At what pressure does the lattice parameter a of ZnO (zinc blende) reach 4.4949 Å, within 0.0030 Å? We answer this with calculations using PBEsol in Quantum ESPRESSO 7.5. Only the following settings are available for runs: 0, 1.5, 3 and 6 GPa.

A first calculation at 0 GPa yields 4.5507 Å.

Because pressure usually shortens the lattice parameters, a result that is too high points toward 1.5 GPa. Running at 1.5 GPa, we obtain 4.5358 Å.

If the value changes linearly, the target lies at about 5.6 GPa. So we take 6 GPa, the nearest setting, and find 4.4943 Å.

That is within the tolerance, and the search is complete.